We wish to identify which of 11 crystals with the cubic perovskite structure that contain oxygen comes within 0.100 Å³ of a volume per atom of 10.553 Å³. Each candidate is calculated separately in LAMMPS with rigid-ion Morse.

To guide the search we use the mean atomic mass, which is known for each candidate and shown in the following table.

<table>
<tr><th>candidate</th><th>mean atomic mass (u)</th></tr>
<tr><td>GdAlO3</td><td>46.45</td></tr>
<tr><td>NdAlO3</td><td>43.84</td></tr>
<tr><td>CaSnO3</td><td>41.36</td></tr>
<tr><td>MgSnO3</td><td>38.20</td></tr>
<tr><td>SrSnO3</td><td>50.87</td></tr>
<tr><td>BaSnO3</td><td>60.81</td></tr>
<tr><td>CaGeO3</td><td>32.14</td></tr>
<tr><td>SrZrO3</td><td>45.37</td></tr>
<tr><td>BaTiO3</td><td>46.64</td></tr>
<tr><td>CaSiO3</td><td>23.23</td></tr>
<tr><td>SrGeO3</td><td>41.65</td></tr>
</table>

Within crystals with the cubic perovskite structure that contain oxygen, earlier results show that the volume per atom is mostly larger when the mean atomic mass is higher. This observation guides the choice that follows.

Our starting candidate is CaSiO3, whose volume per atom is found to be 9.662 Å³. The result falls short of the target. Following the rule of thumb, we move to a higher mean atomic mass and calculate CaGeO3, whose mean atomic mass is 32.14 u. The result is 10.518 Å³. Its value matches the target of 10.553 Å³ within the tolerance, so this crystal is the one we sought.